The aim is to find the shear strain between [100] and [001] that brings the mean nearest-neighbour distance of BaTiO3 (P4mm) to 2.0729 Å, with a tolerance of 0.0020 Å. Runs were done with r2SCAN in VASP. Runs can only be performed at the following settings: 0, +1.8, +3.6 and +5.4 %.

The first run, at +1.8 %, gives 2.0776 Å. Too high a value is obtained. To find the direction, a further run was made at +3.6 %, with a result of 2.0722 Å. With this, the tolerance is satisfied and the search was stopped. Interpolating between the runs, a value of exactly 2.0729 Å is estimated at about +3.37 %.